Out of 8 films that contain titanium, we want the one with an electron affinity of 3.823 eV, give or take 0.080 eV. Each candidate gets its own WC run in GPAW. One thing to know: the crystal structures came from an earlier relaxation with r2SCAN. We already know the band gap of each candidate from earlier calculations. Here they are.

```json
[
  {"candidate": "Sr2TiSnO6(100)", "crystal structure": "I4/m", "film": "11.2 Å", "band gap (eV)": 2.67},
  {"candidate": "TiWO5(100)", "crystal structure": "Pmn2_1", "film": "9.4 Å", "band gap (eV)": 0.97},
  {"candidate": "ZrTiO4(001)", "crystal structure": "C2/m", "film": "21.7 Å", "band gap (eV)": 2.41},
  {"candidate": "TiRuTe(110)", "crystal structure": "half-Heusler", "film": "8.6 Å", "band gap (eV)": 0.26},
  {"candidate": "TiSnS4(110)", "crystal structure": "Imma", "film": "7.5 Å", "band gap (eV)": 0.62},
  {"candidate": "TiGeO4(010)", "crystal structure": "Cmmm", "film": "13.0 Å", "band gap (eV)": 1.31},
  {"candidate": "TiO2(001)", "crystal structure": "Pnma", "film": "18.1 Å", "band gap (eV)": 2.48},
  {"candidate": "TiSiO4(010)", "crystal structure": "Pmc2_1", "film": "15.3 Å", "band gap (eV)": 3.12}
]
```

Earlier results on films that contain titanium tell us something. Band gaps and electron affinities mostly move in opposite directions there. A larger band gap points to a smaller electron affinity. That guides the search.

The first run is Sr2TiSnO6(100), and it gives 3.674 eV.

That's below the target. We go for a smaller band gap: ZrTiO4(001), with 2.41 eV. Result: 3.832 eV.

So this is the crystal we were looking for.